Search over biaxial strain in the (001) plane for a chosen density in PbClF (P4/nmm)

Search over the biaxial strain in the (001) plane for PbClF (P4/nmm), target density 7.628 g/cm³, tolerance 0.006 g/cm³. Method LDA, program SIESTA. The calculations can be done at -2.25, -1.5, -0.75 and 0 % and at no other settings.

Initial setting 0 %. Result: 7.539 g/cm³.

So far the value is too low. The next run uses −1.5 %, chosen because stretching a crystal usually lowers its density. It gives 7.624 g/cm³.

That meets the target 7.628 g/cm³ within tolerance. Search stopped after two runs.